Among 9 crystals of space group Cm, we look for one whose band gap comes to 1.47 eV, with a tolerance of 0.10 eV. We compute the band gap candidate by candidate, using revTPSS in VASP. For the geometry, we rely on a prior relaxation with PBEsol. Before the search, we collect the known mean atomic mass of every candidate in a table.

| candidate | mean atomic mass (u) |
|---|---|
| RbGeI2Br | 98.4 |
| ZrTiO4 | 33.8 |
| Sc2TiSiO7 | 25.3 |
| Fe3Cu3Se4 | 67.4 |
| Ni3CuSn2Bi | 98.0 |
| GaIn2B3N6 | 34.7 |
| Hg4Pb4SeS7 | 120.9 |
| Si2Ge3Pb | 80.2 |
| TaNbO3 | 64.4 |

To choose the next candidate, I rely on earlier results for crystals of space group Cm: those with a higher mean atomic mass mostly have a smaller band gap.

The search opens with Si2Ge3Pb, which gives 0.00 eV. The value falls short of the target. We therefore try GaIn2B3N6, which has a lower mean atomic mass of 34.7 u, and obtain 1.41 eV. That is close enough to 1.47 eV, and the search ends with this crystal.